### Finding the pressure that gives LiZn3B (P6/mmm) a target change in volume per atom

For LiZn3B (P6/mmm), the pressure is varied until the change in volume per atom comes to −10.0 % within 0.4 %. Runs use GPAW with PBE. Runs are possible only at 3, 6, 9 and 12 GPa.

The first run, at 6 GPa, gives −7.4 %. This is too high, and one run does not show which way to go, so a second run is made at 3 GPa. It gives −4.0 %.

The linear estimate from the last two runs is about 8.3 GPa. The next run uses the nearest available setting, 9 GPa, and gives −10.2 %. With this result inside the tolerance, the search for −10.0 % is complete.